# Finding the strain along [111] under uniaxial stress that gives InP (zinc blende) a chosen transverse strain

Here we look for the strain along [111] under uniaxial stress at which the transverse strain of InP (zinc blende) equals -0.35 %, within 0.07 %, based on GFN1-xTB calculations in tblite. Runs are available only at the following settings: -2.4, -1.2, +1.2 and +2.4 %.

A first run at -1.2 % yields 0.34 %. Going to +2.4 % is the natural next step, because the value is too high and a crystal that is stretched in one direction usually shrinks across it. The run at +2.4 % gives -0.67 %.

A straight line through the last two runs reaches the target at about +1.3 %. The nearest available setting is +1.2 %, which gives -0.34 %. That is within the tolerance of the target, so the search ends after three runs in total.